From a set of 11 crystals that contain nitrogen, a crystal with a minimum direct gap of 0.990 eV (tolerance 0.090 eV) is sought. The calculations are carried out with rev-vdW-DF2 in Quantum ESPRESSO 7.5, for one candidate at a time. Earlier calculations provide the mean nearest-neighbour distance for every candidate, as given in the following table.

| candidate | mean nearest-neighbour distance (Å) |
|---|---|
| GaAlN2 (Pmma) | 1.816 |
| ScB5N6 (P-62m) | 1.511 |
| AlB3PN3 (P-6m2) | 1.788 |
| GaBN2 (P-62m) | 1.566 |
| BN (R3m) | 1.450 |
| In2NCl (Pmn2_1) | 2.372 |
| AlBN2 (Cmm2) | 1.541 |
| SnH4N2F2 (C2/m) | 1.322 |
| AlBN2 (P-3m1) | 1.663 |
| AlB3As2N2 (Pmm2) | 1.635 |
| Al3B3AsN5 (Amm2) | 1.623 |

Earlier results for crystals that contain nitrogen show that those with a larger mean nearest-neighbour distance mostly have a smaller minimum direct gap. This trend guides the choice of the next candidate. Calculated first, AlBN2 (P-3m1) gives a minimum direct gap of 2.026 eV. With the value too high, GaAlN2 is chosen next for its larger mean nearest-neighbour distance of 1.816 Å. The calculation returns 1.917 eV. Too high, so In2NCl is tried next, with a larger mean nearest-neighbour distance of 2.372 Å. Its result is 0.944 eV. This is close enough to the target of 0.990 eV, and the search concludes with this crystal after three runs.